## Matching a target transverse speed of sound within crystals of four elements

We search 13 crystals of four elements for a transverse speed of sound of 1.1 km/s, within 0.1 km/s, with one SevenNet-0 calculation in SevenNet 0.13.0 per candidate.

The table lists the volume per atom of each candidate from previous calculations.

```
candidate           volume per atom (Å³)
CaHf2PbO6 (P4/mmm)                14.052
TiHg4GeSe8 (C2)                   28.880
TiNb2CN2 (P-6m2)                  10.969
LiCoIrSi (P3m1)                   11.560
ZrHfSn2O6 (R3m)                   14.950
HfVMnOs (F-43m)                   14.933
TaWMoSi6 (Cm)                     14.045
Sc2TiSiO7 (Cm)                    12.612
LuY2Bi3O9 (P31m)                  14.634
Ta2VCo6Ni3 (R3m)                  11.800
ScAl2InO6 (R3)                    10.315
Cs2NiPd2Se4 (Fmmm)                29.532
ZrHf2SnO8 (Pmmm)                  12.831
```

The choice uses the trend found earlier for crystals of four elements: a larger volume per atom mostly comes with a lower transverse speed of sound.

The search begins with TiNb2CN2, with a transverse speed of sound of 4.3 km/s. This is too high, so a crystal with a larger volume per atom follows: TiHg4GeSe8 (28.880 Å³), which gives 1.2 km/s. It is thus the crystal sought, identified after two runs.